# Data on films that contain antimony: selection by surface energy

Sought: a crystal among 16 films that contain antimony whose surface energy is 0.51 J/m², within 0.05 J/m². The surface energy is obtained with PET-OMat-S in UPET, for one candidate at a time. The mean nearest-neighbour distance of each candidate, known from earlier calculations, is listed in the following table.

\begin{tabular}{lrrr}
\hline
candidate & crystal structure & film & mean nearest-neighbour distance (Å) \\
\hline
AlSb(10-10) & wurtzite & 11.4 Å & 2.66 \\
FeSb2(010) & Pnnm & 6.4 Å & 2.58 \\
B3BiSbAs(11-20) & P3m1 & 3.7 Å & 2.11 \\
InAu2BiSb2(11-20) & R3m & 9.3 Å & 2.80 \\
Al3Ga3Sb3As2P(10-10) & P31m & 6.3 Å & 2.49 \\
ZnInNiSb(11-20) & P3m1 & 6.4 Å & 2.55 \\
Ga4InSb5(11-20) & R3m & 8.9 Å & 2.70 \\
BiSbSe3(100) & Pnma & 11.6 Å & 2.73 \\
AlIn2Sb2As(100) & Imm2 & 4.4 Å & 2.59 \\
HfTiCo2Sb2(11-20) & R3m & 6.3 Å & 2.49 \\
AlInSbAs(110) & P222\_1 & 8.8 Å & 2.58 \\
Ba3SbN(11-20) & P6\_3/mmc & 15.2 Å & 2.88 \\
BiSbTe2Se(010) & Cm & 8.5 Å & 2.77 \\
LaRu3SiSb(11-20) & P-6m2 & 11.5 Å & 2.61 \\
Ca3Ag3SbAs2(10-10) & P-62m & 6.2 Å & 2.77 \\
PbSbClO2(100) & Cmcm & 5.7 Å & 2.26 \\
\hline
\end{tabular}

A trend known from earlier results for films that contain antimony was used: a larger mean nearest-neighbour distance mostly goes with a lower surface energy.

The first candidate is BiSbTe2Se(010), and its surface energy comes out as 0.22 J/m².

With the result too low, LaRu3SiSb(11-20) is taken next, as its mean nearest-neighbour distance of 2.61 Å is smaller. It gives 1.37 J/m².

The straight line through the two latest results indicates a mean nearest-neighbour distance of about 2.73 Å. Among those left, BiSbSe3(100), at 2.73 Å, is nearest. It yields 0.03 J/m².

A straight line through the last two results puts the target at a mean nearest-neighbour distance of about 2.69 Å. Of the remaining candidates, Ga4InSb5(11-20) comes closest (2.70 Å), and it gives 0.40 J/m².

A crystal with a smaller mean nearest-neighbour distance is required, as the last value is too low. AlSb(10-10), whose mean nearest-neighbour distance is 2.66 Å, yields 0.48 J/m².

The target 0.51 J/m² is thereby met, so this crystal was taken as the one looked for.